# Which strain along [11-20] under uniaxial stress gives YHSe (P-6m2) the uniaxial stress we want

Here's the question. At what strain along [11-20] under uniaxial stress does the uniaxial stress of YHSe (P-6m2) reach −4.39 GPa, within 0.40 GPa? We answer it with LDA calculations in VASP. We can't pick any setting we like. We can run at -2.4, -1.2, +1.2 and +2.4 %, and only there.

At +1.2 %, the result is 2.01 GPa. That's our starting point.

Our value is too high. Because more stretching needs more tensile stress, the next step is −2.4 %. It gives −4.42 GPa.

That is close enough to −4.39 GPa. The search is done after two runs.

For exactly −4.39 GPa, interpolation between the runs gives about −2.38 %.